I looked for the strain along [010] under uniaxial stress at which FeTe2 (Pnnm) has a volume per atom of 20.94 Å³, allowing 0.02 Å³ either way, using PBE in the unnamed plane-wave code. Please keep in mind that the runs are restricted to -3, -2, -1 and 0 %.

The starting point was 0 %, where the result was 21.36 Å³.
It is known that stretching a crystal usually gives it more volume. As the value was too high, the next run used -1 %, and the result was 21.21 Å³.
Drawing a straight line through the last two results, one arrives at about -2.8 %. The closest setting available is -3 %, and it gave 20.93 Å³.
With this result the target is met within the tolerance, after three runs.

Below is a table of all the runs mentioned, kept in their original order.

\begin{tabular}{lr}
\hline
strain (\%) & volume per atom (Å³) \\
\hline
0 & 21.36 \\
-1 & 21.21 \\
-3 & 20.93 \\
\hline
\end{tabular}